**Tuning the width of the top valence band of AlN (zinc blende) by pressure**

Problem: find the pressure at which the width of the top valence band of AlN (zinc blende) reaches 2.72 eV within 0.01 eV. The width of the top valence band is calculated with r2SCAN in the unnamed plane-wave code. Calculations are available only at the following settings: -2, -1, 0, 0.9, 2.1, 4.5, 9, 15, 22.5 and 30 GPa.

Run 1: at 0 GPa, result 2.68 eV. Since the result lies below the target and one run fixes no direction, a further run is made at -1 GPa. It yields 2.67 eV.

From the last two runs a linear estimate gives about 4.00 GPa, so the next run is at 4.5 GPa, the nearest setting to it. It returns 2.72 eV. The tolerance is met, and no further runs are needed. The search took three runs.